At what share of Te replaced by Se does the formation energy of Ge2BiSbTe5 (Cm) come to -0.08 eV/atom, within 0.01 eV/atom? Calculations with PBEsol in GPAW answer this. The available settings are limited to 0, 20, 60, 80 and 100 %.

The first run, at 60 %, gives -0.18 eV/atom.

Too low so far. To see which way the value moves, we make a second run at 20 %, which gives -0.11 eV/atom.

A straight line through the last two runs reaches the target at about 3 %. The nearest setting available is 0 %, which gives -0.08 eV/atom.

The result falls within the tolerance, so the search is finished after three runs.